We looked for the biaxial strain in the (0001) plane at which LaCl3 (P6_3/m) has a density of 3.642 g/cm³, to within 0.010 g/cm³, using MACE-MPA-0 in MACE 0.3.16. Only the settings 0, +1.2, +2.4 and +3.6 % were available for the runs.

The first run, at 0 %, gave 3.722 g/cm³. Because stretching a crystal usually lowers its density and the last result was too high, the next setting followed directly: +1.2 %. Its run gave 3.670 g/cm³. Drawing a straight line through the last two results put the target near +1.8 %. The closest setting we could use was +2.4 %. It gave 3.618 g/cm³. We found no setting that hit 3.642 g/cm³ within the tolerance. The neighbouring settings +1.2 % and +2.4 % fell on either side of it, and the closer result came from +2.4 %, at 3.618 g/cm³. A straight line through both results crossed the target near +1.8 %.